### Adjusting share of Co replaced by Rh to reach a chosen lattice parameter b in Al2CoRu (P4/mmm)

Target: a lattice parameter b of 4.11 Å for Al2CoRu (P4/mmm), within 0.01 Å. To get there, the share of Co replaced by Rh is changed and each run is calculated in VASP with AM05. Calculations are limited to 0, 33.3, 66.7 and 100 %.

First run at 100 %: 4.20 Å. Too high on the first run, which already used an extreme setting. The remaining choices all lie on one side. Trying 66.7 %: 4.18 Å.

Continuing past the last setting, 33.3 % is tried and yields 4.15 Å. Right direction, too short a step. The next run at 0 % gives 4.12 Å. Target reached, and the search ends after four runs.